For Al2Ga4As3N3 (P3m1), the biaxial strain in the (0001) plane giving a density of 5.14 g/cm³ within 0.01 g/cm³ is located with r2SCAN calculations in VASP. Computations were restricted to -3, -2, -1 and 0 %.

The first run, at 0 %, gives 5.07 g/cm³. -2 % is chosen next because the value is too low and stretching a crystal usually lowers its density. It gives 5.21 g/cm³. A straight line through the last two runs reaches the target at about -1.0 %. The nearest available setting, -1 %, gives 5.14 g/cm³. This meets the target within tolerance, which ends the search.